Which of 13 films that contain cobalt has a density of states near the Fermi level of 0.51 states/eV per atom, to within 0.04 states/eV per atom? The density of states near the Fermi level is calculated with PBEsol in VASP 6.6.1, one candidate at a time. Each candidate has a known mean nearest-neighbour distance from earlier calculations. They are as follows.

```
candidate        crystal structure                     film  mean nearest-neighbour distance (Å)
Al5Co(001)                    P2/m                   19.4 Å                                 2.58
CoCuSn2(10-10)               P-3m1                    6.9 Å                                 2.49
Co2NiSi6(11-20)              P-3m1                    3.8 Å                                 2.27
CoNi2Pt3(110)               P4/mmm                    7.5 Å                                 2.54
Al3Co(11-20)                  R-3m                    4.2 Å                                 2.46
Al2CoPt(001)                  P2_1                    4.7 Å                                 2.40
CoB4(010)                     Pnnm                    5.3 Å                                 1.74
Fe2CoNi(100)                  Pmma                    5.3 Å                                 2.44
CoNiRu2(110)                  Pmmm                    8.4 Å                                 2.48
CoSb2(001)                  P2_1/c                   11.5 Å                                 2.46
CoNi3Si4(001)                    –  11 Å, Co at the surface                                 2.25
Fe5Co3Ru2(110)                   –  10 Å, Ru at the surface                                 2.43
CoRh2Si2(0001)                   –  10 Å, Co at the surface                                 2.35
```

Among films that contain cobalt, a larger mean nearest-neighbour distance has mostly gone with a higher density of states near the Fermi level in earlier results. The search uses this as a guide, within films that contain cobalt.

1. The first candidate is CoB4(010), with a density of states near the Fermi level of 0.31 states/eV per atom.
2. Too low. The next candidate should have a larger mean nearest-neighbour distance, so CoNi3Si4(001) (2.25 Å) is tried. It gives 0.36 states/eV per atom.
3. Below the target, so the search moves to a larger mean nearest-neighbour distance. CoRh2Si2(0001), with 2.35 Å, gives 0.77 states/eV per atom.
4. Joining the last two points with a straight line gives a mean nearest-neighbour distance near 2.29 Å. Co2NiSi6(11-20), with 2.27 Å, is nearest among the rest and gives 0.49 states/eV per atom.

The crystal matches the target of 0.51 states/eV per atom, so no further crystals need checking.